# CoPd3 (P4/mmm): adjusting pressure to reach a given density of states near the Fermi level

At what pressure does CoPd3 (P4/mmm) have a density of states near the Fermi level of 1.576 states/eV per atom, to within 0.002 states/eV per atom? I find out with calculations in VASP, using PBEsol. I can only run calculations at the following settings: 0, 4, 8 and 16 GPa.

I start at 4 GPa and obtain 1.572 states/eV per atom. The value is below the target. A single run does not tell me the direction, so I try 16 GPa next and get 0.916 states/eV per atom.

Since the last step led away from the target, the next run is at 0 GPa, on the other side. It gives 1.577 states/eV per atom. This result lies close enough to 1.576 states/eV per atom, and the search ends after three runs. If I interpolate between the runs, exactly 1.576 states/eV per atom falls at roughly 0.80 GPa.

The following table collects the runs I have described, kept in the order I ran them.

<table>
<tr><th>pressure (GPa)</th><th>DOS within 0.2 eV of the Fermi level (states/eV per atom)</th></tr>
<tr><td>4</td><td>1.572</td></tr>
<tr><td>16</td><td>0.916</td></tr>
<tr><td>0</td><td>1.577</td></tr>
</table>